We search 13 point defects in crystals that contain nitrogen for one with a defect formation energy of 8.084 eV to within 0.300 eV, computing each candidate in turn with PBE in VASP 6.6.1.

Previous calculations provide the following values of outward shift of the neighbours for the candidates:

```
candidate   crystal structure                                                               defect  mean outward shift of neighbours (Å)
TiN                    I4/mmm  Ti vacancy, +3% biaxial strain in the (001) plane, cell of 31 atoms                                  0.06
Sc5InN6                  Cmmm                           Sc vacancy (site 3 of 3), cell of 23 atoms                                  0.14
GaInN2                  P-4m2                                  Ga-on-In antisite, cell of 32 atoms                                 -0.16
TaRuN                  P4/nmm                                  Ru-on-Ta antisite, cell of 24 atoms                                  0.10
GaAlN2                   P3m1                  N vacancy (next to 1 Al and 3 Ga), cell of 35 atoms                                 -0.06
AlGaIn2N4                P3m1                                         Al vacancy, cell of 31 atoms                                  0.34
SiGeSnN4                   Pm                    Ge-on-Si antisite (site 1 of 2), cell of 28 atoms                                  0.08
Al2Ga3InN6                 Cm            N vacancy (next to 1 Al, 1 Ga and 2 In), cell of 35 atoms                                 -0.07
AlGaAsN                  P3m1                           N vacancy (next to 1 Al), cell of 35 atoms                                 -0.65
ScAl2InN4                P3m1                           Al vacancy (site 2 of 2), cell of 31 atoms                                  0.34
ZrHfN2               I4_1/amd                                         Zr vacancy, cell of 31 atoms                                  0.06
HfTiN2                 P4/mmm                                  Ti-on-Hf antisite, cell of 32 atoms                                 -0.02
Ti4Al2CN                P-3m1                                          C vacancy, cell of 31 atoms                                  0.07
```

The choice of the next candidate follows a trend seen in earlier results for point defects in crystals that contain nitrogen: a larger outward shift of the neighbours mostly accompanies a higher defect formation energy.

First, the Ti vacancy in TiN is calculated, yielding 3.529 eV. The result falls short of the target. We turn to the Al vacancy in AlGaIn2N4, whose outward shift of the neighbours is larger at 0.34 Å, and obtain 7.912 eV. This crystal meets the target of 8.084 eV within the tolerance, so the search stops here.